### Biaxial strain in the (001) plane and the density of MgZnCd2O4 (Pm)

Target: a density of 5.554 g/cm³ within 0.008 g/cm³ for MgZnCd2O4 (Pm). Variable: biaxial strain in the (001) plane. Calculations: PBEsol, Quantum ESPRESSO 7.5. The admissible settings are 0, +1.2, +2.4 and +3.6 %, and no others.

Run 1 (0 %): 5.719 g/cm³. The value is too high. Given that stretching a crystal usually lowers its density, the appropriate next setting is +2.4 %. The run with +2.4 % gives 5.605 g/cm³.

By a straight line through the last two points, the target lies at about +3.5 %. Next run at +3.6 %, the nearest possible setting, gives 5.552 g/cm³. That meets the target of 5.554 g/cm³ within the tolerance, so no further run is needed.

The runs, in order of execution:

| strain (%) | density (g/cm³) |
|---|---|
| 0 | 5.719 |
| 2.4 | 5.605 |
| 3.6 | 5.552 |